Search among crystals of two elements for a given band gap

Using HSE06 in VASP 6.6.1, the band gap is calculated for candidates from 14 crystals of two elements in turn until one lies within 0.2 eV of 4.9 eV. The calculations use geometries relaxed earlier with PBEsol. The mean atomic mass is already known for every candidate and is listed below.

```
candidate             mean atomic mass (u)
WN (WC type)                          98.9
Ca2Pb (antifluorite)                  95.8
RhTe (NiAs type)                     115.3
FeTe (zinc blende)                    91.7
SiO2 (P6_322)                         20.0
SnO2 (fluorite)                       50.2
In2Se3 (Imm2)                         93.3
Si7Ge (P-43m)                         33.7
NaAs (P4/mmm)                         49.0
HgP2 (P6_3/mmc)                       87.5
SiGe15 (P3m1)                         69.8
KH (rock salt)                        20.1
ZrO2 (P3_121)                         41.1
HgTe (wurtzite)                      164.1
```

The candidates are crystals of two elements. For such crystals of two elements, earlier results link a higher mean atomic mass with a smaller band gap in most cases. The choice relies on this link. For the first candidate, WN, the band gap comes out as 0.0 eV. Below target. Next is SiO2, chosen for its lower mean atomic mass (20.0 u), with the result 7.3 eV. Joining the two most recent results by a straight line indicates a mean atomic mass of about 45.9 u. Among those left, NaAs (49.0 u) lies nearest and gives 0.0 eV. Fitting a straight line to the last two points gives a target mean atomic mass near 29.5 u. Si7Ge, with 33.7 u, is the nearest candidate left and gives 1.0 eV. The result is too low, so the next candidate has a lower mean atomic mass: KH, at 20.1 u. It gives 4.6 eV. Result of the search: no match. To meet the target of 4.9 eV, the wanted crystal should have a mean atomic mass between 20.0 u and 20.1 u, judging from the computed values and the rule used to choose candidates. No untried candidate lies in this range. The best result was 4.6 eV, for KH.